The task is to find the pressure that brings the volume per atom of BP (wurtzite) to 10.799 Å³, within 0.030 Å³. Each run is an LDA calculation in VASP 6.6.1. Runs are available only at 0, 2.5, 5, 7.5 and 10 GPa.

The starting point is 0 GPa. There the value is 11.380 Å³.

So far the value is too high. We know that pressure lowers the volume per atom. The search therefore moves to 2.5 GPa. The result is 11.223 Å³.

By a linear estimate, the target lies at about 9.3 GPa. The nearest setting available is 10 GPa, which yields 10.805 Å³.

That result is close enough to the target of 10.799 Å³. The search stops here.